The question is at which biaxial strain in the (10-10) plane the in-plane stress of Si3Ge2Sn (P3m1) reaches −3.385 GPa, within 0.300 GPa. Calculations with GFN1-xTB in tblite 0.8.0 answer it. Calculations are available only at -2.4, -1.2, +1.2 and +2.4 %, so the answer must be chosen from these settings.

A first calculation at −1.2 % yields −1.583 GPa.

It is known that more stretching needs more tensile stress. The present value is too high, so the search moves to −2.4 % and obtains −3.214 GPa. This meets the target of −3.385 GPa within the tolerance, and no further runs are needed.